Adjustment of pressure to obtain a given volume per atom in CaGa5 (F-43m)

The search described here concerns the pressure at which the volume per atom of CaGa5 (F-43m) attains 19.105 Å³, allowing a deviation of 0.030 Å³. It relies on calculations with WC, run in GPAW. Results can be obtained at 0, 0.5, 1 and 2 GPa, and at no other settings.

The first run, at 0 GPa, gives 19.765 Å³. The result so far is too high. The relation that pressure lowers the volume per atom determines the side on which the search continues, and the calculation at 1 GPa yields 19.425 Å³. According to a linear estimate from the last two runs, the target lies at about 1.94 GPa. The calculation is carried out at 2 GPa, the nearest available setting, and produces 19.114 Å³. The target is thereby reached within the tolerance, and the search closes after three runs.

For reference, the runs are tabulated below in the order of their execution.

| pressure (GPa) | volume per atom (Å³) |
|---|---|
| 0 | 19.765 |
| 1 | 19.425 |
| 2 | 19.114 |